Which of the crystals that contain chlorine has the wanted refractive index

Problem: which of 9 crystals that contain chlorine has a refractive index of 2.36, within 0.03? The refractive index is calculated with PBE+D3(BJ) in VASP 6.6.1, one candidate at a time.

Earlier calculations give the following values of band gap for the candidates.

\begin{tabular}{lrr}
\hline
candidate & structure & band gap (eV) \\
\hline
Li2ICl & P4mm & 4.7 \\
LiS2ClO2 & Imm2 & 1.9 \\
Mg2BrCl3 & Cm & 4.9 \\
ZrNCl & Pmmn & 1.8 \\
Au4BrCl3 & Imm2 & 1.6 \\
BaCl2 & fluorite & 5.5 \\
MgCl2 & Pmma & 4.4 \\
Ag2ICl & P4mm & 1.3 \\
ZrTiCl8 & P2 & 2.5 \\
\hline
\end{tabular}

For crystals that contain chlorine, earlier results suggest that a larger band gap mostly comes with a lower refractive index. The candidates are picked with this in mind.

First comes MgCl2. Its refractive index is 1.70. That is too low, so a crystal with a smaller band gap comes next: Ag2ICl, with a band gap of 1.3 eV. It gives 2.40. The straight line through the last two points meets the target at a band gap near 1.5 eV. The candidate closest to this is Au4BrCl3 (1.6 eV): 2.36. This is the crystal that was looked for, so the search ends here.